The target was a lattice parameter a of 7.2058 Å, within 0.0040 Å, for K2SeBr3Cl3 (R-3m), to be reached by choosing the share of K replaced by Rb. The calculations were done with PBE+D3(BJ) in VASP. The settings open to the runs were limited to 0, 25, 50, 75 and 100 %.

At 25 %, the first result was 7.2174 Å. The value was above the target. With only one run the direction was unknown, so a second run followed at 75 %, giving 7.2937 Å. The direction proved wrong, and the search went to 0 % on the other side, where the value was 7.1984 Å. Between the adjacent settings 0 % and 25 %, the result passed through 7.2058 Å without either value landing within the tolerance. The recorded best was 0 %, with 7.1984 Å. On a straight line between the two results, the target would be reached at about 10 %.